# Selection of a crystal with a target formation energy from crystals that contain gallium

Among 10 crystals that contain gallium, the one with a formation energy of −0.7968 eV/atom, within 0.0400 eV/atom, is sought. The formation energy is calculated with r2SCAN in VASP for one candidate at a time. The mean atomic mass of each candidate is already known and is listed in the following table.

| candidate | structure | mean atomic mass (u) |
|---|---|---|
| Ga2Te3 | Cc | 104.45 |
| Ga7Pd3 | Im-3m | 80.73 |
| Ga2In2SbAs3 | R3m | 89.45 |
| Al3Ga2BN6 | P31m | 26.27 |
| GaInSe2 | I222 | 85.62 |
| GaPt3 | Cu3Au type | 163.74 |
| Y3Sc2GaN6 | Cm | 42.53 |
| AlGa3Sb4 | Amm2 | 90.40 |
| AlGaIn2N4 | Pm | 47.80 |
| Ga2Sb3AsN4 | Imm2 | 63.57 |

Candidates are selected using a trend found in earlier results for crystals that contain gallium: those with a higher mean atomic mass mostly have a higher formation energy.

A first calculation is made for Y3Sc2GaN6, yielding −1.6969 eV/atom. The last result falls short of the target. A candidate with a higher mean atomic mass is therefore calculated: Ga2Te3 (104.45 u), which yields −0.4022 eV/atom. Drawing a straight line through the last two points, the target should sit near a mean atomic mass of 85.58 u. GaInSe2 is nearest among those left, with 85.62 u, and comes out at −0.5103 eV/atom. This result is above the target, so a crystal with a lower mean atomic mass is taken next: AlGaIn2N4, whose mean atomic mass is 47.80 u. It gives −0.5498 eV/atom. The search was ended at this stage. According to the guiding rule and the values computed so far, a mean atomic mass between 42.53 u and 47.80 u would be required. None of the untried candidates has a mean atomic mass in that range. The closest value, −0.5498 eV/atom, was obtained for AlGaIn2N4.